Picking a crystal with a set density from crystals of space group P2_1/m

The question is which of 11 crystals of space group P2_1/m has a density of 5.15 g/cm³, within 0.20 g/cm³. The density is calculated with PBE in VASP 6.6.1, one candidate at a time.

Already known for every crystal is the mean atomic mass, given in the table below.

\begin{tabular}{lr}
\hline
candidate & mean atomic mass (u) \\
\hline
ZrSe3 & 82 \\
P & 31 \\
NaOs & 107 \\
Ge & 73 \\
Al2O3 & 20 \\
Na2SrO2 & 33 \\
ZrPdTe3 & 116 \\
Ge2Sb2Se & 94 \\
Ca3TiN3 & 30 \\
AlRu4 & 86 \\
Na & 23 \\
\hline
\end{tabular}

For crystals of space group P2_1/m, earlier results suggest that a higher mean atomic mass usually comes with a higher density, so the choice follows that trend. Starting with Al2O3, the result is 3.63 g/cm³. To bring the value up, Na2SrO2 is next, as its mean atomic mass is higher (33 u). The result is 3.52 g/cm³. That moved away from the target for Na2SrO2, so the rule based on mean atomic mass clearly has limits. With the last result too low, ZrSe3 follows (mean atomic mass 82 u, which is higher), and it gives 5.18 g/cm³. It falls within the tolerance, so the crystal has been found.